This part looks for the biaxial strain in the (100) plane that gives P2Se5 (Fdd2) a strain normal to the plane of −0.558 %, within 0.100 %. All runs use optB88-vdW in CP2K. The workflow supports runs at -2.4, -1.2, +1.2 and +2.4 % and at no other settings.

The first run, at −1.2 %, gives 0.573 %. With the value too high at this point, the physics helps: a crystal that is stretched in a plane usually gets thinner across it. Following that, the next setting is +2.4 %, which gave −1.085 %. Following a straight line through the last two runs, the target falls at about +1.3 %. So the next run is at +1.2 %, the nearest available setting, giving −0.514 %. With that, the result is within the tolerance and the search is done.